# Finding the share of Hf replaced by Sc that gives Hf2Ag (I4/mmm) a set density of states near the Fermi level

We calculate the density of states near the Fermi level of Hf2Ag (I4/mmm) with r2SCAN in VASP 6.6.1 at several values of the share of Hf replaced by Sc until it equals 0.45 states/eV per atom within 0.01 states/eV per atom. The calculations can be run at 0, 5.56, 10 and 25 % and at no other setting.

A first run at 5.56 % yields 0.43 states/eV per atom. The value falls short of the target. A second run at 10 %, to find the direction, gives 0.45 states/eV per atom. The target of 0.45 states/eV per atom is met within the tolerance, and the search stops here.